### Choice of a crystal with a prescribed formation energy from crystals of three elements

Which of 11 crystals of three elements comes to a formation energy of −0.6842 eV/atom, within 0.0700 eV/atom? Calculations with PBE in Quantum ESPRESSO 7.5, made one candidate at a time, answer this. I list below the mean nearest-neighbour distance of the candidates, as known from earlier calculations.

```
candidate  structure  mean nearest-neighbour distance (Å)
MgGeO3          C2/c                               1.8211
Ni2SiGe       Pmn2_1                               2.3220
Ti2NbGe6        C222                               2.6789
HfWN2          P-3m1                               2.2282
MgOsO3          R-3c                               1.9838
GeSnO4         F-43m                               1.7694
Hf5CN4          R-3m                               2.2710
Hf4AlC3     P6_3/mmc                               2.3582
InAlN2        Pna2_1                               1.9703
LuTaO4         P-4m2                               2.0616
Co3Ni4Cu        P2/m                               2.4799
```

In earlier results for crystals of three elements, those with a larger mean nearest-neighbour distance mostly had a higher formation energy. I relied on this when choosing the next candidate.

A first calculation for MgOsO3 gave −1.4715 eV/atom. As the result was below the target, the next candidate needed a larger mean nearest-neighbour distance. HfWN2, with 2.2282 Å, gave −0.7485 eV/atom. That places the crystal within the tolerance, and the search among the candidates ended there.